The task is to find which of 13 crystals that contain sodium has a density of 4.959 g/cm³, within 0.100 g/cm³. The density is computed with PBE in the unnamed code, one candidate at a time. The candidates and their known mean atomic mass are listed below.

```
candidate    structure  mean atomic mass (u)
NaFeN           P6_3mc                  30.9
NaCl          wurtzite                  29.2
NaBeF3          Pmc2_1                  17.8
Na2Hf      cubic Laves                  74.8
NaZr3         P6_3/mmc                  74.2
Na3HSe           Pm-3m                  29.8
Na4Bi            Im-3m                  60.2
Na3H8            Fm-3m                   7.0
Na3FeSb          Pm-3m                  49.3
Na2S3             R-3m                  28.4
Na3H2             R-3m                  14.2
Na3Cl2            Cmmm                  28.0
Na3Be           I4/mmm                  19.5
```

Among crystals that contain sodium, a higher mean atomic mass has mostly gone with a higher density in earlier results, and this guides which candidate to try next. We start with Na3H8. It gives 0.672 g/cm³. To bring the value up toward the target, we try a higher mean atomic mass. Na2Hf, at 74.8 u, gives 4.923 g/cm³. This is close enough to the target, and the search among the candidates ends here after two runs.